The density of states near the Fermi level of crystals of space group Cm that contain copper and the choice of a candidate

Which of 8 crystals of space group Cm that contain copper has a density of states near the Fermi level of 1.02 states/eV per atom, within 0.03 states/eV per atom? The density of states near the Fermi level is calculated with PBE in the unnamed code, one candidate at a time. The table below lists the mean nearest-neighbour distance for each candidate, taken from earlier calculations.

| candidate | mean nearest-neighbour distance (Å) |
|---|---|
| NiCuAgPd | 2.639 |
| ZrCu | 2.652 |
| Al2NiCu | 2.506 |
| Al5NiCu4 | 2.451 |
| AlNiCu | 2.483 |
| NiCu2Ru | 2.530 |
| Al5Cu3Rh2 | 2.496 |
| Al3Cu4AgPt2 | 2.506 |

Earlier results for crystals of space group Cm that contain copper show that those with a larger mean nearest-neighbour distance mostly have a higher density of states near the Fermi level. This guides the choice of candidates.

First, Al2NiCu is calculated, giving 0.24 states/eV per atom. As the value is below the target, ZrCu is tried next, having a larger mean nearest-neighbour distance (2.652 Å). It yields 1.04 states/eV per atom. This crystal is the one sought, and the search ends here.